# Matching a required volume per atom of BPO4 (I-4) through the pressure

Using PBEsol in VASP, we searched for the pressure at which the volume per atom of BPO4 (I-4) came to 9.51 Å³, within 0.10 Å³. We were able to run the calculations at 0, 4, 8 and 16 GPa and at no other settings.

The first setting tried was 0 GPa, and the result was 10.69 Å³. At this point the value was too high. From physics, pressure lowers the volume per atom. Following this, 8 GPa was run next and gave 9.44 Å³. This was within the tolerance of the target, so the search ended. Interpolating between the runs, exactly 9.51 Å³ would have been reached at about 7.55 GPa.